We want the pressure at which HfSnO4 (P-4m2) has a minimum direct gap of 3.523 eV, to within 0.020 eV, and we find it with HSE06 calculations in PySCF. The atomic positions and cell shapes come from an earlier relaxation with r2SCAN. The choice is limited to the settings that can actually be calculated, namely 0, 3, 6, 9 and 12 GPa.

A first calculation at 0 GPa yields 3.482 eV. The opening run sat at one end of the range of settings, and its value was too low. With only one direction left to explore, we move to 6 GPa, which produces 3.666 eV.

With the target caught between 0 GPa and 6 GPa, 3 GPa is the natural next step. It gives 3.577 eV. The search ends without a match. Settings 0 GPa and 3 GPa sit next to each other and bracket the target of 3.523 eV, but both results miss it by more than the tolerance. Of the two, 0 GPa comes closer, with 3.482 eV. Drawing a straight line between them puts the target at roughly 1.3 GPa.

The following table gathers the runs from start to finish, in the order they were made.

```json
[
  {"pressure (GPa)": 0, "minimum direct gap (eV)": 3.482},
  {"pressure (GPa)": 6, "minimum direct gap (eV)": 3.666},
  {"pressure (GPa)": 3, "minimum direct gap (eV)": 3.577}
]
```